Matching a target effective hole mass in InBO3 (R-3c) by varying the biaxial strain in the (10-10) plane

The task is set for InBO3 (R-3c). At which biaxial strain in the (10-10) plane does its effective hole mass come to 1.42 mₑ, within 0.01 mₑ? Calculations with PBEsol in VASP are used to answer this. No settings other than -4.5, -3, -1.5 and 0 % can be used for the runs.

The first run is made at -1.5 %. It gives 1.45 mₑ.

This result is too high. To find the direction, a second run is needed. At 0 %, it gives 1.54 mₑ.

That step led away from the target. The next run is made at -3 %, giving 1.38 mₑ.

No setting meets the tolerance. The target of 1.42 mₑ lies between the results of -3 % and -1.5 %, which are neighbours among the available settings. Neither result is close enough. The nearest is obtained with -1.5 %, at 1.45 mₑ. A straight line between the two results reaches the target at about -2.1 %.